I wanted to find out which of 12 crystals that contain silicon had a mean nearest-neighbour distance of 2.555 Å, within 0.040 Å. The candidates were calculated one at a time with PET-MAD-S 1.6+D3(BJ) in UPET.

The known mean atomic mass of the candidates is listed in the next table.

```
candidate,mean atomic mass (u)
BaSiN2 (R3m),48
TiSi4Sn3S16 (I-4m2),43
Ti3Pt3SiGe2 (I-4m2),100
SiO2 (P4_12_12),20
TiSi2O6 (C222),22
Si2PbC3 (Imm2),50
HfPdSi (Pnma),104
HfSi2N4 (P2_1/m),42
SiGe3C4 (Cm),37
SiPbC2 (R3m),65
Hf2Si3GeN8 (Pm),45
HfSi2GeO8 (Imm2),36
```

Among crystals that contain silicon, a higher mean atomic mass had mostly come with a larger mean nearest-neighbour distance in earlier results, so this trend was followed when picking candidates. The first candidate was TiSi4Sn3S16, with a calculated mean nearest-neighbour distance of 2.253 Å. Because the result was too low, the search turned to a higher mean atomic mass. SiPbC2, with a mean atomic mass of 65 u, gave 1.970 Å. With SiPbC2, the value moved away from the target instead of toward it. This showed that the mean atomic mass alone did not decide the result, and the search was continued. Since the result was below the target, I moved to a higher mean atomic mass and took HfPdSi (104 u). This gave 2.547 Å. This identified the crystal that had been sought, so no more candidates were checked.